### Finding the pressure that gives SrMgSO (R3m) a chosen lattice parameter a

We asked at which pressure the lattice parameter a of SrMgSO (R3m) reaches 3.4832 Å, to within 0.0100 Å, and answered this with PET-MAD-S 1.6 calculations in UPET. Only the settings 0, 4, 8, 12 and 16 GPa are accessible in these calculations.

We started at 0 GPa, which gives 3.6850 Å. Our value is too high. We know that pressure usually shortens the lattice parameters, so the next setting to try is 8 GPa, and it yields 3.5680 Å. The linear estimate based on the last two runs is about 13.8 GPa. At 12 GPa, the nearest setting available, the result is 3.5215 Å. A straight line through the last two runs reaches the target at about 15.3 GPa. The nearest available setting is 16 GPa, which gives 3.4805 Å. That result lies within the tolerance, so the search stops after four runs.

To make the procedure easier to follow, the runs described above are listed here in the order they were made.

| pressure (GPa) | a (Å) |
|---|---|
| 0 | 3.6850 |
| 8 | 3.5680 |
| 12 | 3.5215 |
| 16 | 3.4805 |